I sought the pressure at which the density of ZrWMo4N6 (P3m1) comes to 10.12 g/cm³ with a tolerance of 0.01 g/cm³, running PBEsol calculations in VASP at several settings. Calculations are available only at the following settings: 0, 2, 4 and 8 GPa.

A first calculation at 4 GPa yields 10.24 g/cm³.

The search has so far produced a value that is too high. As pressure raises the density, the setting to try next is 0 GPa. Its result is 10.12 g/cm³.

This meets the target of 10.12 g/cm³ within the tolerance, which concludes the search.